Which biaxial strain in the (111) plane gives Ba2ZrPbO6 (Fm-3m) the wanted density

Goal: find the biaxial strain in the (111) plane at which the density of Ba2ZrPbO6 (Fm-3m) reaches 7.042 g/cm³, within 0.020 g/cm³. Calculations with PBE in CP2K are used to answer this. Available settings for the runs: -2, -1, 0, +1 and +2 %, and no others.

First run at 0 %: 6.952 g/cm³. With the value too low and the fact that stretching a crystal usually lowers its density, −2 % is the next setting to run. It yields 7.136 g/cm³. A straight line through the last two runs reaches the target near −1.0 %. The nearest available setting is −1 %, which gives 7.044 g/cm³. This meets the tolerance. Search finished.